We want the minimum direct gap of K2Zn3TeN2 (P6/mmm) to be 0.84 eV, give or take 0.01 eV. The setting we change is the pressure. Each run is an LDA calculation in VASP. The calculations can be done at 0, 0.5, 1 and 1.5 GPa. No other settings are available.

Our first setting is 0 GPa. It gives 0.78 eV. Since the first setting was at the end of the list and gave a value that is too low, the remaining settings all lie on one side. We take 1 GPa. The result is 0.84 eV. That falls within the tolerance. We are done after two runs.